This search aims to find the share of S replaced by Te at which GaIn3Se3S (P3m1) attains a band gap of 0.822 eV, to within 0.040 eV, using HSE06@PBE calculations in GPAW 26.7.0. All structures had previously been relaxed with PBE+D3(BJ), a different method from the one used for the properties. Only the settings 0, 33.3, 66.7 and 100 % were available for the calculations, and any answer must be drawn from them.

Starting at 33.3 %, the calculation returns 0.992 eV.
Since the value is too high and one point gives no direction, we try 100 % next, which yields 0.260 eV.
The target lies between the results at 33.3 % and 100 %, so the next run is at 66.7 %, between the two. It gives 0.812 eV.
After three runs, the setting 66.7 % gives 0.812 eV, which meets the target of 0.822 eV.
Interpolated between the calculated settings, the point giving exactly 0.822 eV lies at about 64.8 %.

Taken together, the runs form the sequence shown in the table below, from first to last.

| share replaced (%) | band gap (eV) |
|---|---|
| 33.3 | 0.992 |
| 100 | 0.260 |
| 66.7 | 0.812 |